The pressure of Cr (diamond) is to be brought to 0.0 GPa, within 2.0 GPa, by choosing the volume per atom. The calculations use VASP with LDA. Calculations can be done at 13.283, 14.491, 15.094, 15.698, 16.302 and 16.906 Å³ and at no other setting.

The first run, at 15.698 Å³, gives -3.9 GPa. It is known that a smaller volume means a higher pressure. With the current value too low, the search continues at 14.491 Å³, which yields 5.3 GPa.

A linear estimate from the last two runs puts the target at about 15.19 Å³. The nearest available setting, 15.094 Å³, gives 0.7 GPa. The result lies close enough to 0.0 GPa, so the search stops after three runs.